Among 9 crystals of three elements, one was sought with an effective hole mass of 0.43 mₑ, within 0.09 mₑ. The r2SCAN calculations, run in GPAW, took one candidate at a time.

For each candidate, the minimum direct gap was known from previous calculations. These values are collected in the following table.

```
candidate         minimum direct gap (eV)
Si3CO8 (C2/m)                         3.6
CdPbTe2 (I4/mcm)                      0.6
Al2AsP (P-4m2)                        1.8
HfSiC2 (Pmc2_1)                       0.7
SiGeO4 (P-42_1m)                      3.9
Mg2Ge3O8 (C2/m)                       4.4
B3AsP2 (I-4m2)                        1.3
Si5SnC6 (Cm)                          2.9
VBO4 (I-4)                            3.3
```

The choice of candidates drew on a pattern seen earlier in crystals of three elements: where the minimum direct gap was larger, the effective hole mass was mostly larger as well. First came Mg2Ge3O8, and its effective hole mass turned out to be 2.55 mₑ. Too high, and the search moved to a smaller minimum direct gap, choosing HfSiC2 (0.7 eV), which gave 0.44 mₑ. The match was close enough to 0.43 mₑ, and the search among the crystals ended with this one.